The aim here is to find at which biaxial strain in the (100) plane the maximum lasting d-shell moment of Mn3Pt (P-4m2) comes to 3.33 μB, within 0.02 μB. I answer this with PBEsol+DMFT calculations in w2dynamics. The structures used here had been relaxed with PBEsol in advance. The DMFT results are for the paramagnetic state at 600 K. Calculations can be carried out only at the following settings: 0, +1.5, +3 and +4.5 %.

The first run, at 0 %, gave 2.94 μB. My first run, at an end of the range of settings, fell short of the target. With every remaining setting on one side of it, I continued with +1.5 % and obtained 3.14 μB. A linear estimate from the last two runs places the target near +2.9 %. I therefore ran at +3 %, the closest setting available, and obtained 3.26 μB. The last two runs, joined by a straight line, point to about +3.9 %. At +4.5 %, the closest available setting, I obtained 3.33 μB. This lies within the tolerance around the target of 3.33 μB, so I ended the search after four runs.